Choice of the biaxial strain in the (010) plane for a wanted volume per atom in Hf3NiSi4 (Pm)

The task is set for Hf3NiSi4 (Pm). At which biaxial strain in the (010) plane does its volume per atom come to 16.506 Å³, within 0.020 Å³? Calculations with PBE in CP2K 2026.2 are used to answer this. The runs are limited to 0, +0.75, +1.5 and +2.25 %.

First, +2.25 % is tried. It gives 16.727 Å³. +0.75 % is chosen next. The reason is that the current value is too high and stretching a crystal usually gives it more volume. The run at +0.75 % gives 16.494 Å³. The target of 16.506 Å³ is therefore reached within the tolerance. The search stops here.